### Selecting from crystals that contain arsenic by band gap

From a set of 13 crystals that contain arsenic, a crystal with a band gap of 0.474 eV, within 0.060 eV, is to be found. For this, RPBE calculations in VASP are carried out on one candidate after another.

The mean nearest-neighbour distance of each candidate is known from earlier calculations and is listed below.

```
candidate         mean nearest-neighbour distance (Å)
Al4AsP3 (P-43m)                                2.4159
Ga3AlAs4 (P-43m)                               2.5055
In2SbAs (R3m)                                  2.7619
AlInAsP (P3m1)                                 2.5212
AlBAsN (R3m)                                   1.8133
B2SbAs (R3m)                                   2.1483
Al4As3P (Pm)                                   2.4510
Al2SbAs (R3m)                                  2.5611
AlBAs2 (P3m1)                                  2.2184
Cu6PtAs (Fm-3m)                                2.6756
Ga3InAs4 (P-43m)                               2.5520
GaInAsP (P3m1)                                 2.5363
Al3As2P (I-4m2)                                2.4554
```

Earlier results for crystals that contain arsenic show that those with a larger mean nearest-neighbour distance mostly have a smaller band gap. This guides the choice of candidates.

1. The first crystal taken up is Al4As3P, and its band gap is found to be 1.709 eV.
2. To bring the result down, a candidate with a larger mean nearest-neighbour distance is needed. The next calculation is for In2SbAs, with a mean nearest-neighbour distance of 2.7619 Å, and gives 0.000 eV.
3. The straight line defined by the two most recent results reaches the target at a mean nearest-neighbour distance near 2.6757 Å. Accordingly, Cu6PtAs is calculated next, its mean nearest-neighbour distance of 2.6756 Å being the closest among those left. The result is 0.000 eV.
4. As the value is too low, a candidate with a smaller mean nearest-neighbour distance is selected, namely Ga3AlAs4, with 2.5055 Å. Its result is 0.458 eV.

This satisfies the tolerance, so the crystal is the one sought. The search required four runs in total.